**Setting the share of Al replaced by Ga so that LiAlO2 (P3m1) has the required volume per atom**

Find the share of Al replaced by Ga that brings the volume per atom of LiAlO2 (P3m1) to 10.287 Å³ within 0.050 Å³. Calculations use PBE in VASP. Restrict the search to 0, 33.3, 66.7 and 100 %, since these are the only settings at which runs can be carried out.

We start at 100 % and obtain 11.218 Å³. The first run, at the outermost setting, gave a value that is too high. With that, the search can only move in one direction. Next comes 66.7 %, with a result of 10.895 Å³. Linearly, the target would lie at about 4 %. The closest setting available is 0 %. It gives 10.273 Å³. That is close enough to the target, so we stop here.